The aim was a minimum direct gap of 1.99 eV for Al2BP3 (P3m1), with a tolerance of 0.01 eV, reached by varying the biaxial strain in the (0001) plane. All runs were done in GPAW at the MS2 level. The crystal structures had been relaxed with PBEsol before these calculations. Runs were available for -2.4, -1.6, -0.8 and 0 %, and only for these.

The run at 0 % came first and yielded 1.87 eV. Next came −0.8 %, which gave 1.93 eV. It was chosen because the first run, made at an extreme setting, had given a value that was too low, leaving settings on one side only. The straight line through the last two points crossed the target at about −1.60 %. At −1.6 %, the nearest setting, the result was 2.00 eV. This lay close enough to 1.99 eV, and the search was ended after three runs.